The aim is the pressure at which TaAgRu2 (Heusler) has a lattice parameter a of 6.1613 Å (tolerance 0.0080 Å). Runs were done with PBE in SIESTA. The setting can only take the values 0, 5, 10, 15 and 20 GPa.

At 0 GPa the result is 6.3136 Å. Current result: too high. Pressure usually shortens the lattice parameters, so the correction points one way, and 10 GPa is the next run. It gives 6.2281 Å. Fitting a line through the last two results puts the target near 17.8 GPa. I ran the nearest setting, 20 GPa: 6.1600 Å. That is close enough to 6.1613 Å to be within the tolerance, so no further runs are needed.